Finding the pressure that gives AlB3N4 (Imm2) a target density

This section finds the pressure that gives AlB3N4 (Imm2) a density of 2.591 g/cm³. The tolerance is 0.010 g/cm³. revPBE+D3 calculations in SIESTA 5.4.2 are used. The choice of setting is limited to 0, 1.5, 3 and 4.5 GPa.

A first calculation at 0 GPa yields 2.507 g/cm³. The current result is too low. It is known that pressure raises the density. This points to 3 GPa, which gives 2.648 g/cm³.

Drawing a straight line through the last two results gives about 1.8 GPa. At 1.5 GPa, the nearest setting, the result is 2.585 g/cm³. That is close enough to 2.591 g/cm³. No further runs are needed.